Search for the strain along [010] under uniaxial stress at which K2NaGaP2 (Ibam) reaches a given band gap

The search looks for the strain along [010] under uniaxial stress that brings the band gap of K2NaGaP2 (Ibam) to 1.37 eV within 0.01 eV, using PBE calculations in Quantum ESPRESSO 7.5. Runs are possible only at -3, -1.5, 0, +1.5 and +3 %.

The first run, at 0 %, gives 1.31 eV.

This is too low, and one run does not show which way to go, so a second run is made at +1.5 %. It gives 1.26 eV.

The last two runs give a linear estimate of about -1.8 %, so the next run is at -1.5 %, the nearest available setting. It gives 1.35 eV.

Not far enough yet. The run at -3 %, further in the same direction, gives 1.37 eV.

This meets the target 1.37 eV within the tolerance. The search ends here, after four runs.